## Selenium-doped crystals: selection by substitution energy

One of 12 selenium-doped crystals is to be found whose substitution energy is 4.429 eV, to within 0.200 eV. r2SCAN calculations in VASP treat one candidate at a time.

Table: change in volume per atom for each candidate, from earlier calculations.

```
candidate    crystal structure                      defect  change in volume (%)
AlInSbN                    R3m  Se-doped, cell of 28 atoms                  -1.0
Al2PN                     R-3m  Se-doped, cell of 28 atoms                   2.0
Zr3O                    P6_322  Se-doped, cell of 24 atoms                   5.0
K4Na4AsPCl2                 Pm  Se-doped, cell of 24 atoms                  -0.6
Al4SbAsP2                  R3m  Se-doped, cell of 32 atoms                  -1.8
Ga2PN                       Cm  Se-doped, cell of 32 atoms                   1.5
AlGaSbAs                   R3m  Se-doped, cell of 28 atoms                  -0.8
KBr                  CsCl type  Se-doped, cell of 32 atoms                   0.2
LaRu2P2                 I4/mmm  Se-doped, cell of 25 atoms                   1.2
TlCl                      Cmcm  Se-doped, cell of 24 atoms                  -0.2
CdHgS2                     R3m  Se-doped, cell of 28 atoms                   0.9
NaCl                 rock salt  Se-doped, cell of 32 atoms                   1.8
```

The choice uses a trend from earlier results for selenium-doped crystals: where the change in volume per atom is larger, the substitution energy is mostly higher.

First candidate: Se-doped K4Na4AsPCl2, with 0.576 eV.

The result is below the target. A larger change in volume per atom is needed, so Se-doped Al2PN (2.0 %) comes next and gives 0.276 eV.

Se-doped Al2PN does not follow the guide, as its result moved away from the target. So more than change in volume per atom matters, and the search continues. To raise the result, the next crystal has a larger change in volume per atom: Se-doped Zr3O, 5.0 %, giving 4.456 eV.

The search is over: this is the crystal sought. Total: three runs.